# Finding the biaxial strain in its plane that gives Sn2Pb2I7Br (single layer) a wanted mean nearest-neighbour distance

At which biaxial strain in its plane does the mean nearest-neighbour distance of Sn2Pb2I7Br (single layer) reach 3.1877 Å, within 0.0010 Å? We answer this with PBE calculations in VASP. Keep in mind that runs can be done at 0, +1, +2 and +4 % and nowhere in between.

Start with 0 %: the result is 3.1730 Å. The current value is too low. Since stretching a crystal usually moves its atoms apart, we choose +1 %, and the result is 3.1804 Å. From the last two runs, a linear estimate puts the target at about +2.0 %. At +2 %, the nearest available setting, the result is 3.1882 Å. The result is within the tolerance, so no more runs are needed. The search took three runs.